### Finding the pressure that gives MgO (rock salt) its target density

We want the pressure at which the density of MgO (rock salt) comes to 3.611 g/cm³, give or take 0.010 g/cm³. Calculations with PW91 in SIESTA 5.4.2 should tell us. Keep in mind that the calculations can only be done at 0, 3, 6 and 9 GPa.

First up is 6 GPa, giving 3.559 g/cm³.

So far the result is too low. We know that pressure raises the density, so that points to 9 GPa as the next setting. It gives 3.616 g/cm³.

Good enough: it is inside the tolerance band around 3.611 g/cm³, so no further runs are needed.